Crystals with the rock-salt structure: screening by mean nearest-neighbour distance

The question considered here is which of 11 crystals with the rock-salt structure has a mean nearest-neighbour distance of 2.0882 Å, within 0.0300 Å. The mean nearest-neighbour distance is calculated for one candidate at a time with GFN1-xTB in tblite.

Each candidate is listed below with its mean atomic mass, a quantity already known:

| candidate | mean atomic mass (u) |
|---|---|
| BN | 12 |
| BP | 21 |
| GaAs | 72 |
| AgBr | 94 |
| AgI | 117 |
| InP | 73 |
| CuCl | 49 |
| VC | 31 |
| GeC | 42 |
| TiN | 31 |
| BAs | 43 |

The choice follows a trend seen in earlier results for crystals with the rock-salt structure, in which a higher mean atomic mass mostly goes with a larger mean nearest-neighbour distance.

Starting with InP, one obtains a mean nearest-neighbour distance of 2.7177 Å. As the result exceeds the target, the next candidate should have a lower mean atomic mass. VC, with 31 u, gives 2.0614 Å. The search thus ends with this crystal, whose value matches the target of 2.0882 Å within the tolerance.